# Which number of layers gives AlCl3 (C2/m) the band gap we want

The question is at which number of layers the band gap of AlCl3 (C2/m) reaches 6.026 eV, within 0.020 eV. I answer it with r2SCAN+rVV10 calculations in VASP 6.6.1. The structures come from an earlier relaxation with PBE+D3(BJ), not with the method used here. The available runs cover 1, 2, 3 and 5 layers, with nothing in between.

At 1 layer, the first run comes out at 6.261 eV. The first run was made at an extreme of the available settings, and the value obtained was too high. Only the settings on one side therefore remain, and 3 layers is taken next. It gives 5.923 eV. The target sits between what 1 layer and 3 layers give. I run 2 layers, between them, which gives 6.029 eV. That is within the tolerance, and the search stops here.